Which pressure gives the volume per atom we want for Sr2ZrHfO6 (Fm-3m)

For Sr2ZrHfO6 (Fm-3m) we search for the pressure that gives a volume per atom of 13.60 Å³ within 0.05 Å³. Each run is a PBEsol calculation in SIESTA. Calculations can be done at 0, 5, 10 and 15 GPa, and at no other setting.

Starting point: 15 GPa, which gives 12.94 Å³.

The value so far is too low. Since pressure lowers the volume per atom, the next setting to try is 5 GPa, which gives 13.57 Å³.

That is close enough to 13.60 Å³ to count, so the search ends after two runs.